## Setting the volume per atom of AlCoAg (I4mm) with the biaxial strain in the (001) plane: a worked example

Here is our question. At which biaxial strain in the (001) plane does the volume per atom of AlCoAg (I4mm) reach 13.800 Å³, within 0.020 Å³? We answer it with PBEsol calculations in the unnamed code. Keep in mind that only a few settings are available. They are 0, +1.5, +3 and +4.5 %.

At 0 %, the first calculation yields 13.396 Å³. The current value is too low. Here the physics helps, since stretching a crystal usually gives it more volume. The next setting is therefore +3 %. It gives 13.655 Å³.

A linear estimate from the last two runs points to about +4.7 %. We cannot use that exact value. The closest setting is +4.5 %, and it gives 13.803 Å³. That is what we wanted. The target of 13.800 Å³ is reached within the tolerance, and the search ends after three runs.

The next table repeats each run from the steps above. The rows follow the order of the runs.

```
strain (%)  volume per atom (Å³)
0                         13.396
3                         13.655
4.5                       13.803
```